**Search for the pressure that gives AlS (P6_3/mmc) a target density**

The question is at which pressure the density of AlS (P6_3/mmc) reaches 2.431 g/cm³, within 0.010 g/cm³. Calculations with r2SCAN+D3(BJ) in the unnamed code answer it. The set of accessible settings is limited to 0, 1.5, 3 and 6 GPa.

The first setting is 0 GPa. It yields 2.257 g/cm³.
The current value is too low. It is known that pressure raises the density. The next setting is chosen on that basis. The run uses 3 GPa. It gives 2.429 g/cm³.
This value is within the tolerance around the target of 2.431 g/cm³. The search is complete after two runs.